The aim is the strain along [001] under uniaxial stress at which BaZr2PbO6 (Pmm2) has a volume per atom of 14.27 Å³, within 0.01 Å³. Runs with LDA in GPAW are used to find it. Runs are available only at -1.5, 0, +1.5 and +3 %.

The first run, at 0 %, gives 14.08 Å³. So far the value was too low. The next setting, +1.5 %, lies on the side indicated by the fact that stretching a crystal usually gives it more volume. Its result was 14.18 Å³.

A linear estimate points to roughly +2.9 %, so the next run is at the nearest setting, +3 %. It gives 14.27 Å³. This meets the target of 14.27 Å³ within the tolerance, and the search stops after three runs.